To find the pressure at which the density of Li2Te (antifluorite) comes to 3.533 g/cm³ (within 0.010 g/cm³), I did a series of PET-OMat-S calculations with UPET 0.3.1. For the setting itself, the options are limited to 0, 0.5, 1 and 2 GPa.

I started at 0.5 GPa, which gave 3.473 g/cm³. With the current value too low, and given that pressure raises the density, the sensible next step was 2 GPa. It produced 3.653 g/cm³. From a linear estimate through the last two runs, the target should be at about 1.00 GPa. At 1 GPa, the nearest available setting, the result was 3.528 g/cm³. That was close enough, so the search ended after three runs.